**Search among crystals that contain aluminium for a wanted formation energy**

The question was which of 11 crystals that contain aluminium would give a formation energy of -0.81 eV/atom, with a tolerance of 0.03 eV/atom. Candidates were calculated one after the other with PET-OMat-S in UPET.

Before the search began, we collected the mean nearest-neighbour distance of each candidate from earlier calculations, as shown in the table.

| candidate | mean nearest-neighbour distance (Å) |
|---|---|
| Al3Cu2Ag (P2/m) | 2.63 |
| TiNbAl2Cu4 (Pmm2) | 2.66 |
| Al2CoCu (P2_1) | 2.42 |
| Ti4Al3Ru (Im-3m) | 2.74 |
| Al3GaAu2 (Pmmm) | 2.68 |
| Al2GaInN4 (Pm) | 1.94 |
| AlCuAg (Pmmm) | 2.61 |
| Al5Bi2Sb3 (R3m) | 2.72 |
| ScVAlAs (Pm) | 2.58 |
| Sc2AlIn2N5 (I4mm) | 2.16 |
| Al3NiPtMo (Amm2) | 2.61 |

Previous results for crystals that contain aluminium pointed to a higher formation energy in those with a larger mean nearest-neighbour distance, and this served as the guide for the search. First, AlCuAg was calculated, giving a formation energy of 0.23 eV/atom. Because the last result was too high, Sc2AlIn2N5, with a smaller mean nearest-neighbour distance of 2.16 Å, was calculated next and gave -0.83 eV/atom. This was the crystal we had been looking for, and the search ended there.